## Solving for biaxial strain in the (001) plane: the maximum zone-centre phonon frequency without LO shift of InSb (rock salt)

The task: find the biaxial strain in the (001) plane at which InSb (rock salt) has a maximum zone-centre phonon frequency without LO shift of 121 cm⁻¹, to within 1 cm⁻¹. We compute with PBEsol in VASP 6.6.1. Only 0, +0.5, +1 and +1.5 % are available as settings for the runs.

We begin with 0 %. The result is 108 cm⁻¹. The run at the extreme setting returns a value below the target. This leaves settings on one side only, and the next candidate there is +1 %. It yields 117 cm⁻¹. A linear estimate puts the target at about +1.44 %. The closest available setting is +1.5 %, which yields 121 cm⁻¹. With this run the target 121 cm⁻¹ is met within the tolerance. The search is complete after three runs.